Calculations with SevenNet-l3i5 in SevenNet 0.13.0 were used to locate the biaxial strain in the (001) plane at which the strain normal to the plane of CdCu2SnS4 (I-42m) came to 1.618 %, within 0.300 %. Only the settings -2.4, -1.2, +1.2 and +2.4 % were available for the calculations.

The starting point was +2.4 %, with a result of -3.350 %. The next step followed from the fact that a crystal that is stretched in a plane usually gets thinner across it. Given that the value so far was too low, +1.2 % was evaluated and produced -1.678 %. A linear estimate from the last two runs placed the target near -1.2 %. The run at -1.2 %, the closest available setting, yielded 1.689 %. This met the target of 1.618 % within the tolerance, completing the search after three runs.